**A target volume per atom among crystals that contain yttrium**

Among 12 crystals that contain yttrium, we look for one with a volume per atom of 11.807 Å³ ± 0.200 Å³. Candidates are calculated one by one with MACE-MPA-0+D3(BJ) in MACE. The mean atomic mass of each candidate is already known:

| candidate | structure | mean atomic mass (u) |
|---|---|---|
| La2YScO6 | P3m1 | 50.8 |
| YCuSO | P4/nmm | 50.1 |
| YScAl2O6 | Imm2 | 28.4 |
| Y2BiSb3Br2O8 | I4mm | 65.0 |
| YScAl2N4 | R-3m | 30.5 |
| Y3Sc4N7 | R-3m | 38.9 |
| Y2GaInSe6 | P-6m2 | 83.6 |
| LuYO3 | C2/m | 62.4 |
| Y2AlGaIn2N6 | Pm | 49.0 |
| YScO3 | Pmn2_1 | 36.4 |
| YGaO3 | R32 | 41.3 |
| Y3InN4 | Cmmm | 54.7 |

Since earlier results for crystals that contain yttrium mostly pair a higher mean atomic mass with a larger volume per atom, the search is guided by the mean atomic mass.

The search starts with Y3InN4, which gives 14.005 Å³.

The result is above the target. A lower mean atomic mass is needed, so Y2AlGaIn2N6 (49.0 u) comes next and gives 11.940 Å³.

With this result the target 11.807 Å³ is met, and this crystal is the answer.